We calculate the mean nearest-neighbour distance of Si3Ge3N8 (Cc) with PET-OMAD-S+D3(BJ) in UPET 0.3.1 at several values of the biaxial strain in the (010) plane until it equals 1.7802 Å within 0.0010 Å. The calculations can be run at 0, +1, +2 and +3 % and at no other setting.

First, at +2 %, the result is 1.7740 Å.

Because stretching a crystal usually moves its atoms apart, a value that is too low calls for +3 %. Result: 1.7806 Å.

This lies within the tolerance. Done after two runs.